**Screening crystals of four elements for a chosen minimum direct gap**

Let's find a crystal among 15 crystals of four elements whose minimum direct gap is 0.56 eV, within 0.10 eV. We run the unnamed code with r2SCAN on one candidate at a time.

Earlier calculations give us the volume per atom of every candidate, as listed here:

```
candidate	volume per atom (Å³)
Cd2HgSe2S (I-4m2)	27.9
LaAl2BiO6 (I-42m)	10.8
Al3SbAsP (Imm2)	24.1
Bi4TeSO4 (Cmmm)	19.1
Ba3Hf2PbO9 (P4/mmm)	14.9
SrTi2PbO6 (P4mm)	12.2
Ga2Cu2Se3S (C2)	21.0
AgBiAsI (R3m)	29.0
YSc5In2N8 (R3m)	12.1
Ta2ZnCdO7 (Imma)	12.4
ScTaPb2O6 (I4/m)	13.3
Y2ScAlN4 (R-3m)	12.2
GaIn2B2P5 (R3m)	18.8
Zn2HgTe2Se (P3m1)	28.8
LaSc2BiO6 (R32)	13.2
```

Earlier results for crystals of four elements show that those with a larger volume per atom mostly have a smaller minimum direct gap, and we use this to guide the choice.

Our first choice is Ta2ZnCdO7, and we get 2.72 eV.

The result exceeds the target, so a larger volume per atom is needed. Cd2HgSe2S has 27.9 Å³ and gives 0.50 eV.

This is the crystal we were looking for, so the search ends here.